This part concerns GaInN2 (R3m). Using LDA calculations in CP2K, I search for the strain along [0001] under uniaxial stress at which its density is 6.63 g/cm³, give or take 0.01 g/cm³. I have set up calculations at 0, +1.2, +2.4 and +3.6 % only. Settings between these values are not possible.

My first calculation was at +3.6 %. The result is 6.55 g/cm³. The value so far was too low. Since stretching a crystal usually lowers its density, I moved to +2.4 %, on the side this points to, and obtained 6.59 g/cm³. On a linear estimate through the last two runs, the target lies at about +1.2 %. I used +1.2 %, the nearest available, and obtained 6.63 g/cm³. That is close enough to the target of 6.63 g/cm³, and the search ends here.

I have collected every run mentioned above in the following table, in the order in which I made them.

| strain (%) | density (g/cm³) |
|---|---|
| 3.6 | 6.55 |
| 2.4 | 6.59 |
| 1.2 | 6.63 |